### Setting pressure to reach a given mean nearest-neighbour distance in W3MoO12 (I4mm)

Search over pressure for W3MoO12 (I4mm). Goal: mean nearest-neighbour distance = 1.864 Å within 0.001 Å. Runs: CHGNet 0.3.0, the chgnet package. Runs are available only at 0, 3, 6, 9 and 12 GPa.

At 0 GPa: 1.870 Å. 6 GPa was chosen next because pressure usually brings the atoms closer together and the value so far is too high. It gives 1.864 Å. That meets the tolerance. No further runs needed.